This search seeks the pressure for which the volume per atom of TiO2 (Pnma) equals 8.6 Å³ within 0.1 Å³. All runs are PBEsol calculations in the unnamed code. Only the settings 0, 5, 10 and 20 GPa are available for calculation.

The search starts at 0 GPa, which gives 11.3 Å³.

The last result was too high. The relevant physical fact is that pressure lowers the volume per atom. Accordingly, 5 GPa was chosen next. This run gave 10.6 Å³.

Drawing a straight line through the last two runs gives about 19.3 GPa. At 20 GPa, the nearest available setting, the result is 8.6 Å³.

The target is met within the tolerance. The search ends with this run.